Which of these 12 crystals that contain oxygen has a volume per atom of 9.05 Å³, within 0.50 Å³? We calculate the volume per atom one candidate at a time, using PBE in the unnamed code. Known mean atomic mass for all candidates:

```
candidate  structure  mean atomic mass (u)
LiAl2O3          R32                    18
Bi2TeO3       P4/mmm                    99
Be3TeO2       P6/mmm                    31
SiO             Imma                    22
Be2CdO3         R-3m                    30
SnO2            Imm2                    50
ScGaO         P4/nmm                    44
In6O          P4/mmm                   101
MgCd2O3        P-3m1                    50
HfSn3O8           Cm                    55
Cd3NiO         Pm-3m                    82
MnO2        fluorite                    29
```

In earlier results for crystals that contain oxygen, mean atomic mass and volume per atom mostly rise together. A higher mean atomic mass points to a larger volume per atom. The next candidate is picked on that basis. We start with Be2CdO3. Result: 15.12 Å³. The result is above target. We move to a lower mean atomic mass and pick LiAl2O3 (18 u). Result: 8.99 Å³. This is the crystal in question, and the search is done.